This section describes a search among 14 crystals of three elements for a transverse speed of sound of 2.59 km/s, within a tolerance of 0.10 km/s. Each candidate was calculated in turn with PET-OMat-S as implemented in UPET.

We list below the mean atomic mass of all candidates, which is known beforehand.

| candidate | mean atomic mass (u) |
|---|---|
| Hf3Ge3N8 (C2) | 61.82 |
| ZrV3Si4 (Pm) | 44.55 |
| Ge5Sn2Pb3 (I-4m2) | 122.22 |
| NiIrAs (P4/nmm) | 108.61 |
| NiCu6Pt (P-6m2) | 79.38 |
| Mn2SeS (P3m1) | 55.23 |
| PdPtSi2 (P2_1/m) | 89.42 |
| AuIrSe2 (R-3m) | 136.78 |
| La3Zn2Tl (P-3m1) | 125.31 |
| TiTaN2 (Imm2) | 64.21 |
| ZrTaGe2 (R-3m) | 104.36 |
| VCoSi2 (P4/mmm) | 41.51 |
| HfTi2N3 (Immm) | 52.71 |
| TaVNi6 (Pmm2) | 73.01 |

The choice is guided by earlier results for crystals of three elements: those with a higher mean atomic mass mostly have a lower transverse speed of sound.

A first calculation for AuIrSe2 gives 1.69 km/s.

The value lies below the target. A crystal with a lower mean atomic mass is therefore next: NiIrAs, whose mean atomic mass is 108.61 u. It gives 1.94 km/s.

The result falls short of the target, which points to a crystal with a lower mean atomic mass. For PdPtSi2, with 89.42 u, the value is 2.58 km/s.

The search is complete: this is the crystal being looked for.